The question is which share of Ca replaced by Zn gives CaF2 (fluorite) a band gap of 3.93 eV, within 0.10 eV. It was answered by calculations with PBE+D3(BJ) in VASP. The geometries used here come from an earlier relaxation with r2SCAN, not with the method that produced the tabulated values. Bear in mind that we can only look at 0, 25, 50, 75 and 100 %, since those are the settings for which runs can be done here.

A first calculation at 25 % yields 5.14 eV.

That is too high, and one run alone does not show which way to move, so a second run was made at 75 %. It gives 3.86 eV.

That meets the target within the tolerance, which ends the search after two runs.